In this example, the question is which of 11 crystals that contain indium has an effective electron mass of 0.27 mₑ, within 0.01 mₑ. We calculate the effective electron mass for one candidate at a time, using GLLB-SC in GPAW 26.7.0. One detail to keep in mind is that the crystal structures were relaxed with PBEsol before these calculations were made. Before we start, let's look at the band gap of each candidate, as found in earlier calculations.

| candidate | band gap (eV) |
|---|---|
| Zn2GaInO5 (P6_3/mmc) | 3.1 |
| AlInCu2Se4 (I-4) | 1.4 |
| Ga5InN6 (Cm) | 2.4 |
| LiInTe2 (I-42d) | 2.6 |
| AlGa2InAs4 (P-4m2) | 1.0 |
| Al4GaInSb6 (P3m1) | 0.7 |
| InAlSb2 (I-42d) | 1.3 |
| AlGaIn2O6 (R3) | 4.3 |
| Al3InN4 (C2/m) | 3.4 |
| Al2GaInO6 (R3) | 5.5 |
| AlIn2AsP2 (Imm2) | 2.1 |

Among crystals that contain indium, those with a larger band gap have mostly shown a larger effective electron mass in earlier results. That rule guides the choice here.

To start, we calculate AlGaIn2O6 and obtain 0.29 mₑ.

The value lies above the target. A crystal with a smaller band gap is therefore next: Al3InN4, whose band gap is 3.4 eV. It gives 0.30 mₑ.

Here Al3InN4 breaks the rule of thumb, since its result lies further from the target. This shows that band gap is not everything, so we keep searching. Because the result is too high, we choose Zn2GaInO5, whose band gap of 3.1 eV is smaller. Its result is 0.26 mₑ.

This crystal matches the target, which ends the search after three runs.